# Finding the biaxial strain in the (0001) plane that gives In2AsP (R3m) the wanted mean nearest-neighbour distance

The question here is at which biaxial strain in the (0001) plane the mean nearest-neighbour distance of In2AsP (R3m) reaches 2.5851 Å, within 0.0020 Å. I answer it with calculations using PBE in VASP. Runs are possible only at the following settings: -2.4, -1.2, 0, +1.2 and +2.4 %.

Starting at 0 %, the calculation gives 2.6075 Å. So far the result is too high. It is known that stretching a crystal usually moves its atoms apart. That points to -1.2 % as the next setting, and it gives 2.5965 Å. A straight line through the last two runs reaches the target at about -2.4 %. The nearest available setting is -2.4 %, which gives 2.5844 Å. This lies within the tolerance of the target, so the search ends here.